Target: a bulk modulus of 39.43 GPa, within 4.00 GPa, among 13 crystals that contain lithium. Candidates were calculated one by one with SevenNet-l3i5+D3(BJ) in SevenNet.

Previous calculations provide the formation energy for every candidate, listed below.

| candidate | formation energy (eV/atom) |
|---|---|
| LiAsO3 (R-3c) | -1.381 |
| Li4TaNb3O12 (R3) | -2.573 |
| Li2Ga2SeS3 (C2) | -1.075 |
| LiTaO3 (R3c) | -2.756 |
| Li2YBiS4 (C2/m) | -1.434 |
| LiScSe2 (I4_1/amd) | -1.635 |
| Li2SbOF5 (P3_1) | -2.501 |
| Na4Li2CdBr8 (I4/mmm) | -1.619 |
| Li6CdBr8 (Fm-3m) | -1.615 |
| Li2TaNbO6 (R-3) | -2.614 |
| LiBiCl4 (C2/m) | -1.370 |
| LiBiSCl2 (Cmcm) | -1.227 |
| Li2CdGeSe4 (I-42m) | -0.750 |

For crystals that contain lithium, earlier results show that a higher formation energy mostly goes with a lower bulk modulus. The choice of candidate follows this. The first candidate is Li2TaNbO6, with a bulk modulus of 142.00 GPa. Too high. A higher formation energy should help, so Li2Ga2SeS3 (-1.075 eV/atom) comes next, giving 46.00 GPa. Linearly, the target should lie at a formation energy of about -0.970 eV/atom. The nearest remaining crystal is Li2CdGeSe4 (-0.750 eV/atom), which gives 39.10 GPa. This is the crystal sought, so the search ends here.